**FeNi3 (Cu3Au type): locating a target density as a function of share of Ni replaced by Pt**

For FeNi3 (Cu3Au type), the share of Ni replaced by Pt yielding a density of 17.781 g/cm³ to within 0.500 g/cm³ is sought. r2SCAN calculations with the unnamed code are used for this purpose. No settings other than 0, 33.3, 66.7, 83.3 and 100 % were available for the calculations.

A value of 8.876 g/cm³ results from the initial calculation at 0 %. The value from the first run at an extreme setting was found to be too low, which left settings on one side only. 33.3 % was taken next and gave 12.475 g/cm³. The target is estimated at roughly 82 % by a straight line through the last two points. The calculation is performed at the nearest available setting, 83.3 %, giving 16.773 g/cm³. From a straight line through the two most recent results, the target is expected at about 95 %. At 100 %, the nearest available setting, 18.093 g/cm³ is obtained. With this value, the target of 17.781 g/cm³ is reached within the tolerance after four runs, and the search was stopped.

All runs described above are listed in the table below in the order in which they were performed.

| share replaced (%) | density (g/cm³) |
|---|---|
| 0 | 8.876 |
| 33.3 | 12.475 |
| 83.3 | 16.773 |
| 100 | 18.093 |